This search varies the share of Zn replaced by Be for ZnTe (zinc blende). The target is a volume per atom of 26.9 Å³, give or take 0.3 Å³. The calculations use r2SCAN in the unnamed code. The settings available for runs are 0, 25, 50, 75 and 100 %, and no others.

We start at 0 %. The result is 28.6 Å³.

The first run at an extreme setting gave a value that was too high. This leaves settings on one side only. We therefore try 25 %. The result is 27.0 Å³.

This falls within the tolerance of the target value, 26.9 Å³. The search ends after two runs.